# Search among crystals that contain tellurium for a specified mean nearest-neighbour distance

The aim is to find which of 13 crystals that contain tellurium has a mean nearest-neighbour distance of 2.7115 Å, to within 0.0200 Å. The mean nearest-neighbour distance is calculated for one candidate at a time with r2SCAN in VASP 6.6.1.

For each candidate, the mean atomic mass is available in advance, as follows.

| candidate | structure | mean atomic mass (u) |
|---|---|---|
| CdPb2Te3 | P-3m1 | 152 |
| Ta4InTe4Se4 | F-43m | 128 |
| Zn2Cd2SnTe5 | Cc | 111 |
| Mn2PbTe2Se | Imm2 | 109 |
| AuSbTeSe | R3m | 131 |
| Mg3SnTe2Se2 | Pmmm | 76 |
| ZnCd3Te2Se2 | Cm | 102 |
| Mg6Te4SeS | P3 | 64 |
| SiGeSn2Te8 | Pmmm | 113 |
| GeSb2Te2S2 | Imm2 | 91 |
| InAgTeSe | Pc | 107 |
| GeSnBi2Sb2Te8 | C2/m | 134 |
| Ge2PbTe3 | P-3m1 | 123 |

Among crystals that contain tellurium, a higher mean atomic mass has mostly gone with a larger mean nearest-neighbour distance in earlier results. This trend is used to choose which candidate to try.

GeSb2Te2S2 is taken first, and its mean nearest-neighbour distance is 2.5833 Å.

This is too low, so a crystal with a higher mean atomic mass comes next: InAgTeSe, whose mean atomic mass is 107 u. It gives 2.6687 Å.

Drawing a straight line through the two latest results gives a mean atomic mass of about 115 u. SiGeSn2Te8, with 113 u, is the nearest of those remaining and gives 2.8134 Å.

A straight line through the two most recent results gives an estimated mean atomic mass of 109 u for the target. Mn2PbTe2Se, whose mean atomic mass of 109 u is the nearest available, gives 2.7272 Å.

This crystal is therefore the one being looked for.